Target mean nearest-neighbour distance among crystals that contain chromium

Among 10 crystals that contain chromium, one with a mean nearest-neighbour distance of 2.58 Å ± 0.02 Å is to be found. MACE-MPA-0 calculations in MACE are made for one candidate at a time. The table below gives the known mean atomic mass of every candidate.

| candidate | mean atomic mass (u) |
|---|---|
| YCrO3 (R-3c) | 37.78 |
| NbCr2 (P6_3/mmc) | 65.63 |
| VCrAs2 (P-3m1) | 63.20 |
| Cr3Ag2TeS6 (P-62m) | 57.64 |
| La2CrNiO6 (Fm-3m) | 48.45 |
| TiCrS2 (P-3m1) | 41.00 |
| TaCr4CN4 (P3m1) | 45.70 |
| CrNi3 (Pmmn) | 57.02 |
| TiCrCN (R3m) | 31.47 |
| CrMoTeO9 (Amm2) | 34.96 |

Among crystals that contain chromium, a higher mean atomic mass has mostly been found together with a larger mean nearest-neighbour distance in earlier results. The choice of the next candidate was guided by this.

CrMoTeO9 is calculated first, and its mean nearest-neighbour distance comes out as 1.86 Å. Too low a value is found, so the search moves to a higher mean atomic mass. For NbCr2, with 65.63 u, 2.58 Å is obtained. This crystal matches the target of 2.58 Å within the tolerance and is taken as the result of the search.